## Determination of the biaxial strain in the (001) plane at which SiSe2 (C2) reaches a target volume per atom

Target: volume per atom of SiSe2 (C2) equal to 30.695 Å³, tolerance 0.100 Å³. Variable: biaxial strain in the (001) plane. Method: PET-OMAD-S. Program: UPET. Runs are available only at the following settings: -2, -1, 0, +1 and +2 %.

Starting at 0 %, the result is 30.508 Å³.

As stretching a crystal usually gives it more volume, a value that is too low indicates on which side to continue. The next run uses +1 % and yields 30.991 Å³.

Between 0 % and +1 %, two neighbouring settings, the computed value passes through the target of 30.695 Å³. Neither run lies within the tolerance, however. The nearest value, 30.508 Å³, belongs to 0 %. A linear fit through both results reaches the target at about +0.4 %.